### TaNbN2 (P31m): the share of Nb replaced by V required for a specified density of states near the Fermi level

We searched for the share of Nb replaced by V that brought the density of states near the Fermi level of TaNbN2 (P31m) to 0.207 states/eV per atom, within 0.005 states/eV per atom, using TPSS calculations performed with Quantum ESPRESSO 7.5. Prior to these calculations, the structures were relaxed with PBE. The grid of settings comprised 0, 33.3, 66.7 and 100 % only.

A first calculation was made at 66.7 % and gave 0.186 states/eV per atom. The value was too low. To establish which way to proceed, a second run was carried out at 0 %, with the result 0.117 states/eV per atom. The straight line through the previous two runs crossed the target at about 87 %. At 100 %, the setting nearest to this, the value was 0.210 states/eV per atom. This was within the tolerance, and the search ended.